This brief records a search among 9 films with (110) faces for a work function of 3.848 eV (tolerance 0.050 eV). Each candidate is calculated in turn with SIESTA 5.4.2 at the PBE level. Values of the mean nearest-neighbour distance, known from earlier calculations, are listed for all candidates below.

```
candidate	crystal structure	film	mean nearest-neighbour distance (Å)
V2ZnAl(110)	P4/mmm	5.5 Å	2.571
Fe3Ni5Cu2(110)	–	9 Å, Cu at the surface	2.473
NiSi(110)	Pnma	8.4 Å	2.248
Al4Cu2AgAu(110)	–	8 Å, Au at the surface	2.630
NiPt2RuSi4(110)	–	9 Å, Ru at the surface	2.364
Al(110)	fcc	5.6 Å	2.815
IrRu(110)	P4/mmm	9.5 Å	2.647
NiIrRu2(110)	–	8 Å, Ni at the surface	2.538
MgAu(110)	CsCl type	9.2 Å	2.831
```

Previous calculations on films with (110) faces show that a smaller work function is mostly found together with a larger mean nearest-neighbour distance. The next candidate is chosen with this in mind.

1. The first result, for NiPt2RuSi4(110), is 4.875 eV.
2. Since the value exceeds the target, the next candidate has a larger mean nearest-neighbour distance. This is Al(110) (2.815 Å), which yields 3.882 eV.

This crystal therefore meets the requirement, and the search concludes after two runs.